Finding the biaxial strain in the (001) plane that sets the density of Mn2FeNi (P2/m)

Target: a density of 7.73 g/cm³ ± 0.01 g/cm³ for Mn2FeNi (P2/m). Setting varied: biaxial strain in the (001) plane. Method: MEAM in LAMMPS. Runs are available only at -1.6, -0.8, 0 and +0.8 %.

A first calculation at 0 % yields 7.80 g/cm³.

The result so far is too high. Since stretching a crystal usually lowers its density, the next run uses +0.8 %, which gives 7.73 g/cm³.

This meets the target of 7.73 g/cm³ within the allowed deviation. No further runs are needed.